Adjusting pressure to reach a set change in volume per atom for Si5SnC4 (R3m)

Calculations with GFN1-xTB in tblite serve to determine the pressure at which Si5SnC4 (R3m) reaches a change in volume per atom of -20.6 %, within 0.8 %. The accessible settings are limited to 5, 10, 15 and 20 GPa, and no intermediate values can be run.

A first run at 15 GPa yields -17.0 %. This is too high, and one run does not show which way to go, so a second run is made at 10 GPa. It gives -7.2 %. Since the last step went the wrong way, the next run is made at 20 GPa instead, giving -20.1 %. Here the result falls within the tolerance, which concludes the search.

For reference, the complete set of runs is collected here in the order they were made.

| pressure (GPa) | change in volume (%) |
|---|---|
| 15 | -17.0 |
| 10 | -7.2 |
| 20 | -20.1 |